Finding the share of Hf replaced by Zr that gives HfNiSn (half-Heusler) a chosen mean nearest-neighbour distance

This section asks what share of Hf replaced by Zr brings the mean nearest-neighbour distance of HfNiSn (half-Heusler) to 2.6203 Å. A tolerance of 0.0006 Å applies, and the calculations use PET-OMAD-S in UPET 0.3.1. No settings other than 0, 25, 50, 75 and 100 % can be run.

Starting at 0 %, the calculation returns 2.6165 Å. The first run used an extreme setting, and its value was too low. Only settings on one side therefore remain. The next run uses 50 %. It gives 2.6204 Å. This result is within the tolerance. No further run is needed. Between the runs, the value would equal 2.6203 Å at roughly 48.7 %.